**Selecting a crystal by its effective electron mass from among crystals that contain nitrogen**

We search 14 crystals that contain nitrogen for one whose effective electron mass equals 0.30 mₑ within 0.03 mₑ. Each candidate requires a calculation with PBEsol+D3(BJ), carried out in SIESTA 5.4.2.

Earlier calculations give the band gap for each candidate, as shown below.

| candidate | structure | band gap (eV) |
|---|---|---|
| Ga2InN3 | Cm | 0.88 |
| AlGaInN3 | Cm | 1.41 |
| Si5SnN8 | Pm | 2.85 |
| Al2InN3 | Cm | 1.77 |
| Al4GaAs3N2 | I-4m2 | 1.03 |
| Si3Sn3N8 | Pm | 1.29 |
| SiSn5N8 | Pm | 0.40 |
| GaInH6N2F6 | Cm | 4.71 |
| AlGa3In2N6 | Cm | 1.12 |
| SiGe2PbN4O2 | P1 | 1.48 |
| P3N5 | Imm2 | 2.48 |
| CaSi6N8 | Imm2 | 2.91 |
| Ga3AlN4 | I-42m | 2.48 |
| CsLiSnN2 | P-4m2 | 0.58 |

Among crystals that contain nitrogen, a larger band gap has mostly been found together with a larger effective electron mass in earlier results. The search makes use of this.

We begin with Ga2InN3, which gives 0.11 mₑ. The value is below the target, which points to a larger band gap. Accordingly, SiGe2PbN4O2 (band gap 1.48 eV) is calculated and gives 0.44 mₑ. From the last two results, a linear estimate places the target near a band gap of 1.23 eV. Si3Sn3N8, with 1.29 eV, is the nearest candidate left and gives 0.30 mₑ. The result falls within the tolerance, and the search among the crystals stops here after three runs.